## Search over pressure for the target density of MoTeS (R3m)

At what pressure does the density of MoTeS (R3m) reach 7.048 g/cm³, within 0.020 g/cm³? Calculations with PBE+D3(BJ) in GPAW 26.7.0 were used to find out. Calculations are available only at the following settings: 0, 1, 2 and 4 GPa.

At 2 GPa, the starting point, the result is 7.292 g/cm³. The value so far is too high. Since pressure raises the density, the next setting to try is 1 GPa, which gives 7.183 g/cm³. A straight line through the last two runs reaches the target at about -0.2 GPa. The nearest available setting is 0 GPa, which gives 7.059 g/cm³. That is close enough to the target of 7.048 g/cm³, and the search ends.